### Finding a band gap match among crystals that contain barium

Which of 12 crystals that contain barium has a band gap of 0.58 eV, within 0.10 eV? Candidates are calculated one by one with PBEsol in VASP 6.6.1. Available beforehand: mean atomic mass for every candidate.

\begin{tabular}{lrr}
\hline
candidate & structure & mean atomic mass (u) \\
\hline
BaSrMgO3 & Imm2 & 49.54 \\
Ba2In2O5 & Ima2 & 64.92 \\
Ba2YTaF12 & C222 & 48.28 \\
BaSrHgSb2 & P3m1 & 133.81 \\
BaMnAu2 & P4/mmm & 146.55 \\
BaAg2AsP & I4mm & 91.79 \\
K5BaSrSb3 & I-4m2 & 78.57 \\
Ba3Y2O6 & I4/mmm & 62.35 \\
BaCaTi2O6 & P4/mmm & 36.91 \\
BaZn & CsCl type & 101.36 \\
Ba2GeSe2S2 & P2\_1/m & 81.34 \\
BaWO4 & Cmcm & 64.19 \\
\hline
\end{tabular}

Earlier results on crystals that contain barium show a trend: where mean atomic mass is higher, band gap is mostly smaller. Candidates are chosen with this in mind.

1. Starting point BaMnAu2, result 0.00 eV.
2. The result is below target, so BaSrHgSb2, with a lower mean atomic mass of 133.81 u, is next. It gives 0.00 eV.
3. This lies below the target. A crystal with a lower mean atomic mass is tried next: BaZn, at 101.36 u. The result is 0.00 eV.
4. Result too low. Next candidate BaAg2AsP, mean atomic mass 91.79 u, lower than before. Result 0.00 eV.
5. The result is below target, so K5BaSrSb3, with a lower mean atomic mass of 78.57 u, is next. It gives 0.52 eV.

Target met. This crystal ends the search after five runs.